This search looks for the pressure that brings the lattice parameter a of ZrTiO4 (P-4m2) to 3.4614 Å, to within 0.0020 Å, using PBEsol in GPAW 26.7.0. Because runs can only be performed at 0, 2, 4 and 8 GPa, the question comes down to choosing among these settings.

At 0 GPa, the opening run comes out at 3.4783 Å. It is known that pressure usually shortens the lattice parameters. Since the value found so far is too high, the search shifts accordingly to 2 GPa, where the result is 3.4695 Å. A linear estimate from the last two runs points to roughly 3.8 GPa, so the next run uses the nearest available setting, 4 GPa, and yields 3.4610 Å. That falls inside the tolerance, which brings the search to a close.